Searching among crystals with the cubic perovskite structure that contain oxygen for a target volume per atom

Out of 14 crystals with the cubic perovskite structure that contain oxygen, I looked for one with a volume per atom of 16.84 Å³, within 0.10 Å³. Each candidate was calculated in turn using revTPSS in VASP.

The mean atomic mass was already available for all the candidates and is listed below.

```
candidate	mean atomic mass (u)
TiBiO3	61
LaScO3	46
BaTiO3	47
PbZrO3	69
SrSnO3	51
PbTiO3	61
SrZrO3	45
SrTiO3	37
AlInO3	38
BaNbO3	56
SrNbO3	46
CaTiO3	27
GaInO3	47
BaBiO3	79
```

In earlier results for crystals with the cubic perovskite structure that contain oxygen, the mean atomic mass and the volume per atom mostly rise together, with a higher mean atomic mass going with a larger volume per atom, and this guided the choice.

The first candidate is SrZrO3, and its volume per atom comes out as 14.41 Å³.

The result falls short of the target, so TiBiO3 was chosen for its higher mean atomic mass (61 u). It gives 12.27 Å³.

For TiBiO3 the value went the wrong way, which shows that the mean atomic mass does not decide everything. The search carries on from here. Since the result is too low, I moved to BaBiO3, whose mean atomic mass is higher at 79 u, and this gives 16.86 Å³.

This is close enough to 16.84 Å³ to meet the tolerance, so this crystal is the one that was wanted.